Share of Pb replaced by Ba as a means to set the mean nearest-neighbour distance of PbTiO3 (P4mm)

The aim here is to find the share of Pb replaced by Ba that gives PbTiO3 (P4mm) a mean nearest-neighbour distance of 2.027 Å, within 0.005 Å. All runs use MACE-MPA-0, in MACE 0.3.16. Values can be obtained at 0, 25, 50, 75 and 100 %, but not in between.

The search starts at 0 %. This gives 1.994 Å.

The opening run used the extreme setting at one end. Its result was too low. So the search moves inward to 25 %. This gives 2.007 Å.

A linear estimate from the last two runs puts the target near 63 %. The closest available setting is 75 %, which gives 2.066 Å.

A straight line through the last two runs reaches the target at about 42 %. The nearest setting available is 50 %. It gives 2.029 Å.

This meets the target of 2.027 Å within the tolerance. The search is complete.